Runs with PBEsol in Quantum ESPRESSO 7.5 determine the pressure at which Ag (fcc) has a density of 11.25 g/cm³, within 0.03 g/cm³. Runs are possible at 0, 3, 6 and 9 GPa only.

Starting at 9 GPa, the calculation gives 11.45 g/cm³. The value so far is too high. Since pressure raises the density, the search moves to 3 GPa, which gives 11.01 g/cm³. A straight line through the last two runs reaches the target at about 6.3 GPa. The nearest available setting is 6 GPa, and it gives 11.24 g/cm³. This result is close enough to 11.25 g/cm³, and the search ends after three runs.